## Finding the biaxial strain in the (110) plane that gives CoN (zinc blende) a chosen in-plane stress

The question here is at which biaxial strain in the (110) plane the in-plane stress of CoN (zinc blende) reaches 5.2 GPa, to within 0.5 GPa. We answer it with PBEsol calculations in SIESTA 5.4.2. Keep in mind that the search is limited to the settings -2, -1, +1 and +2 %, because runs can only be carried out at these.

Our first calculation is at -1 %. The result is -2.6 GPa. The result so far is too low. Since more stretching needs more tensile stress, the next setting should lie on the side that corrects this, so we ran +2 %, which gave 5.3 GPa. That is close enough to the target of 5.2 GPa, and no further runs were needed. In total the search took two runs.